At which biaxial strain in the (0001) plane does the volume per atom of TiSiO4 (P6_3mc) come to 20.894 Å³, within 0.010 Å³? This was determined from PBE calculations in CP2K 2026.2. Only the settings -0.5, 0, +0.5 and +1 % are accessible in the present set of runs.

We started at 0 %, which gives 20.981 Å³. At this stage the result was too high. It is known that stretching a crystal usually gives it more volume, so -0.5 % was chosen next, giving 20.890 Å³. The result agrees with the target of 20.894 Å³ within the tolerance, so the search stopped here. Between the runs, interpolation places 20.894 Å³ at about -0.478 %.